Search over pressure for a chosen Young's modulus of CaS (rock salt)

For CaS (rock salt), the pressure that gives a Young's modulus of 107.3 GPa, within 0.8 GPa, is sought with PBEsol calculations in Quantum ESPRESSO. Runs can be made at 0, 1, 2 and 4 GPa and at no other settings.

The first run, at 2 GPa, gives 111.1 GPa.

One run cannot tell which way lowers the value. A run at 1 GPa gives 107.2 GPa.

That meets the target of 107.3 GPa within tolerance. The search stops here, after two runs.

Interpolating between runs puts exactly 107.3 GPa at about 1.03 GPa.